Using PBEsol in GPAW, we go through 13 potassium-doped crystals one at a time, looking for a change in volume per atom of 2.746 % within 0.200 %.

For reference, these are the distances to the site's neighbours of the candidates from earlier calculations.

| candidate | crystal structure | defect | mean distance to neighbours (Å) |
|---|---|---|---|
| Rb2SnBr6 | Fm-3m | K-doped, cell of 36 atoms | 3.736 |
| Ba3CdF8 | Pm | K-doped, cell of 24 atoms | 2.835 |
| Cs2P3 | Fmmm | K-doped, cell of 30 atoms | 3.473 |
| BaSrCa2Sn2 | Pmn2_1 | K-doped, cell of 24 atoms | 3.384 |
| MoP | WC type | K-doped, cell of 36 atoms | 2.601 |
| CsRbNaScF6 | F-43m | K-doped, cell of 40 atoms | 3.004 |
| BaZrO3 | cubic perovskite | K-doped, cell of 35 atoms | 3.010 |
| CsSi | I4_1/acd | K-doped, cell of 32 atoms | 3.755 |
| SrB4S7 | Pmn2_1 | K-doped, cell of 48 atoms | 3.271 |
| BaGa6Ir | P4/mmm | K-doped, cell of 32 atoms | 3.437 |
| CsRb3 | Fm-3m | K-doped, cell of 32 atoms | 4.746 |
| NaLi2H3 | P-3m1 | K-doped, cell of 54 atoms | 2.449 |
| LiGa2AgTe4 | I-4 | K-doped, cell of 32 atoms | 3.131 |

Earlier results give a guide for potassium-doped crystals: when the distance to the site's neighbours is larger, the change in volume per atom is mostly smaller.

1. The first candidate is K-doped CsRbNaScF6, and its change in volume per atom comes out as −1.594 %.
2. Too low, so we move to a smaller distance to the site's neighbours and try K-doped NaLi2H3 (2.449 Å), which gives 2.812 %.

Close enough to 2.746 %. This crystal is the one we were after.